For Sb2O5 (P2_1/c), which pressure gives a mean nearest-neighbour distance of 1.9552 Å? Within 0.0010 Å is close enough. Calculations with SevenNet-0 in SevenNet will tell. Only a fixed set of settings is allowed: 0, 2.5, 5 and 10 GPa.

To begin, we take 0 GPa. This yields 1.9663 Å.

So far the value is too high. Since pressure usually brings the atoms closer together, the search moves to 2.5 GPa. The result is 1.9604 Å.

From the last two runs, a linear estimate gives roughly 4.7 GPa. The closest setting we can use is 5 GPa. There the value is 1.9549 Å.

That lies within the tolerance. The search is complete after three runs.